# Finding the biaxial strain in the (001) plane that gives HfCo2Si2 (I4/mmm) the volume per atom I want

The aim is to locate the biaxial strain in the (001) plane for which the volume per atom of HfCo2Si2 (I4/mmm) comes to 13.60 Å³ within 0.03 Å³, using PBE in VASP 6.6.1. We can run the calculation at -1.6, -0.8, 0, +0.8 and +1.6 % and at no other setting.

Starting at -1.6 %, the calculation yields 13.08 Å³. At this point the result is too low. We know that stretching a crystal usually gives it more volume, so the search moves to -0.8 %, and that run gives 13.21 Å³. Drawing a straight line through the two most recent points puts the target near +1.60 %, so the next run is at +1.6 %, the closest setting available, and it yields 13.59 Å³. That falls within the tolerance, so no further runs are needed.